# Tuning the band gap of Y2SiGeO7 (Cm) by biaxial strain in the (010) plane

For Y2SiGeO7 (Cm), the biaxial strain in the (010) plane is sought at which the band gap equals 4.462 eV to within 0.005 eV. The runs use PBE in GPAW. Calculations can be done at -1, -0.5, 0, +0.5 and +1 % and at no other setting.

The first value, obtained at 0 %, is 4.444 eV. With the value too low and the direction unknown after one run, the next run is at +1 %. It yields 4.373 eV.

The direction of the last step was wrong. A run on the other side, at -1 %, gives 4.480 eV. A linear estimate from the last two runs puts the target at about -0.66 %. The nearest available setting, -0.5 %, gives 4.463 eV. With this value the target of 4.462 eV is met, and no further run is needed.